### Setting the shear modulus of ZnS (zinc blende) by varying the share of Zn replaced by Cd

For ZnS (zinc blende), the share of Zn replaced by Cd giving a shear modulus of 20.4 GPa (within 0.9 GPa) is determined by a series of PBEsol runs in VASP. Calculations are available for 0, 25, 50, 75 and 100 % only.

The first calculation, at 25 %, results in 27.9 GPa. This is too high, and the direction of the required change is not known from one run, so a second run is made at 0 %. It gives 34.5 GPa.

From the last two runs, a straight line suggests about 53 %. The closest setting available is 50 %, which yields 24.5 GPa. The target is estimated at about 70 % by a straight line through the last two points. A run at 75 %, the nearest available setting, gives 20.8 GPa. The target is thus met within the tolerance after four runs.